### Tuning the density of ZrFe2Si2 (I4/mmm) by biaxial strain in the (001) plane

The task is to find the biaxial strain in the (001) plane at which the density of ZrFe2Si2 (I4/mmm) reaches 6.422 g/cm³, within 0.010 g/cm³. This is determined by calculations with PBEsol in Quantum ESPRESSO. Only the settings -2.4, -1.2, 0, +1.2 and +2.4 % can be run.

The first run, at -1.2 %, gives 6.494 g/cm³.

Given that the present value is too high and that stretching a crystal usually lowers its density, the appropriate next setting is 0 %. It gives 6.422 g/cm³. This meets the target of 6.422 g/cm³ within the tolerance, and the search stops here.